# Crystals that contain nitrogen screened for entropy at 298 K

The task is to find, among 12 crystals that contain nitrogen, one with an entropy at 298 K of 20.08 J/(K·mol of atoms), within 0.40 J/(K·mol of atoms). Candidates are calculated one by one with PBEsol in VASP. Each candidate's mean atomic mass is already available. The table shows it:

| candidate | structure | mean atomic mass (u) |
|---|---|---|
| ScGaIn2N4 | R-3m | 50 |
| YSc2InN4 | R-3m | 44 |
| HfTiCN | P4/mmm | 63 |
| GaBN2 | P-4m2 | 27 |
| ZrTiN2 | P-6m2 | 42 |
| YScN2 | P3m1 | 40 |
| Al2InP2N | I-4m2 | 41 |
| Al2PN | P-4m2 | 25 |
| TiInN2 | P4/mmm | 48 |
| Al6P5N | P31m | 28 |
| Al2GaN3 | I4/mmm | 28 |
| YScInN3 | P3m1 | 48 |

Among crystals that contain nitrogen, those with a higher mean atomic mass mostly have a higher entropy at 298 K. We use this trend to choose the next candidate. We start with Al2InP2N, which gives 22.55 J/(K·mol of atoms). This is too high. The next candidate should have a lower mean atomic mass. Al6P5N, at 28 u, gives 19.82 J/(K·mol of atoms). This crystal is the one we were looking for. The search ends after two runs.